### Biaxial strain in the (10-10) plane and the band gap of Zn2GeSnO6 (R3)

Calculations with HSE06@PBE in GPAW show at which biaxial strain in the (10-10) plane the band gap of Zn2GeSnO6 (R3) comes to 3.115 eV, within 0.020 eV. A separate relaxation with PBEsol gave the crystal structures used here. We can compute results at -0.8, 0, +0.8 and +1.6 %, and at no other setting.

The search begins at 0 %, with a result of 3.248 eV. This lies above the target. To learn which way to go, a second run follows at -0.8 %. It yields 3.338 eV. The last step went the wrong way. So the next run is at +0.8 %, on the other side. It gives 3.125 eV. This is close enough to the target of 3.115 eV. The search stops here.

Each run is listed in the table below, in sequence.

| strain (%) | band gap (eV) |
|---|---|
| 0 | 3.248 |
| -0.8 | 3.338 |
| 0.8 | 3.125 |